**The band gap as a criterion for choosing among crystals that contain cadmium**

There are 13 crystals that contain cadmium to choose from. We look for one with a band gap of 1.2 eV, within 0.1 eV, calculating one candidate at a time with PBEsol in GPAW 26.7.0. The calculations start from structures relaxed with another method, PBE.

The mean atomic mass of every candidate is already known. The table lists it.

```
candidate          mean atomic mass (u)
BaCaCd4Sb4 (P2/m)                   111
MgCdSeS (Pmm2)                       62
Ga2CdSe4 (I-4)                       81
Cd3AsP (Cmme)                        89
Na4Tl3Cd (P-4m2)                    102
ZrHfCd2O6 (R3)                       59
MgCd4Se5 (R3m)                       87
Cd2SiO4 (I-42d)                      45
MnCdTe2 (P-3m1)                     106
Mg2ZnCdTe4 (P1)                      92
AlCd3 (P4/mmm)                       91
Mn2ZnCdS4 (Pm)                       52
Al4CdSnO8 (F-43m)                    33
```

Among crystals that contain cadmium, a higher mean atomic mass has in earlier results mostly gone together with a smaller band gap. The search draws on this tendency.

Starting with MgCd4Se5, we obtain 0.6 eV.

The next candidate, ZrHfCd2O6, has a lower mean atomic mass of 59 u, since the last result was too low. It gives 2.2 eV.

By a linear estimate from the last two results, the target corresponds to a mean atomic mass near 76 u. The closest remaining candidate is Ga2CdSe4 (81 u), which yields 1.3 eV.

The result falls within the tolerance around the target. This crystal is therefore the one looked for, found after three runs.